Finding the biaxial strain in the (100) plane that gives W4Te3Se5 (Cm) the band gap we want

The question here is simple: which biaxial strain in the (100) plane gives W4Te3Se5 (Cm) a band gap of 0.749 eV, to within 0.005 eV? We answer it step by step with PBE+D3(BJ) calculations in GPAW. We are limited to a fixed set of settings here, namely 0, +0.8, +1.6 and +2.4 %, so no other values can be chosen.

We begin at 0 %, which gives 0.772 eV. Our first run sat at one end of the range of settings, and the value it gave was too high. The only way forward is towards the other end, so we try +1.6 % next and obtain 0.722 eV. If we draw a straight line through the last two results, it meets the target at roughly +0.74 %. We therefore run at +0.8 %, the closest available setting, and get 0.749 eV. This is within the tolerance, so the search ends here.